The aim was a transverse strain of -0.360 % for ZrAlCu (Imma), with a tolerance of 0.070 %, reached by varying the strain along [010] under uniaxial stress. All runs were done in UPET at the PET-OMAD-S level. Runs were available for -3, -1.5, +1.5 and +3 %, and only for these.

The first run, at -3 %, gave 0.741 %.

The result up to this point was too high, and a crystal that is stretched in one direction usually shrinks across it. The search accordingly moved to +1.5 %, where the value was -0.323 %. With this the target of -0.360 % was met within the tolerance, and the search stopped.